At what pressure does the lattice parameter c of Co3RuSi8 (Cmmm) reach 3.7533 Å within 0.0050 Å? Runs with PET-OMat-S in UPET 0.3.1 settle this. Calculations are available only at 0, 4, 8 and 12 GPa, so the answer must be chosen from these settings.

The search begins at 0 GPa with a value of 3.8357 Å.

It is known that pressure usually shortens the lattice parameters. The present value is too high, so the search moves to 8 GPa and obtains 3.7547 Å.

With this result inside the tolerance, the search stops.